At which strain along [001] under uniaxial stress does the volume per atom of BaTiSnPbO6 (F-43m) reach 13.176 Å³, to within 0.010 Å³? Calculations with PET-OMAD-S in UPET 0.3.1 are used to find out. Only the settings -2.4, -1.2, 0, +1.2 and +2.4 % are available for calculation.

We begin at 0 %, which gives 13.023 Å³. The value so far is too low. Since stretching a crystal usually gives it more volume, the next setting to try is +1.2 %, which gives 13.098 Å³. A linear estimate from the last two runs puts the target at roughly +2.4 %. We therefore run at +2.4 %, the closest available setting, and obtain 13.175 Å³. The result falls within the tolerance, so no further runs are needed. In all, three runs were made.